Among 11 crystals of space group Pm, I looked for one with a mean nearest-neighbour distance of 2.7105 Å within 0.0100 Å, calculating the mean nearest-neighbour distance with PBE+D3(BJ) in VASP for one candidate at a time.

The candidates and their known mean atomic masses are shown in the table below.

| candidate | mean atomic mass (u) |
|---|---|
| Re3MoSe4S4 | 91.56 |
| WMo3Te8 | 124.37 |
| Al8Te2Se5S | 56.12 |
| Pt4TeSe4S3 | 110.00 |
| Li2H2SO | 10.66 |
| Bi2SbAsS4I4 | 104.21 |
| Nb2W2Se3S5 | 79.23 |
| Pt2Se3S | 109.86 |
| Ti2V2SeS7 | 41.75 |
| Cd2Hg2Te3S | 130.11 |
| TiMo3Te8 | 113.04 |

Earlier results for crystals of space group Pm show that those with a higher mean atomic mass mostly have a larger mean nearest-neighbour distance. I used this trend to guide the choice of candidates. I began with Nb2W2Se3S5 and found a mean nearest-neighbour distance of 2.4631 Å. The result lies below the target, which calls for a higher mean atomic mass. I took Bi2SbAsS4I4, at 104.21 u, and its calculation gave 2.7116 Å. This agrees with 2.7105 Å within the tolerance, so no further candidates needed to be examined.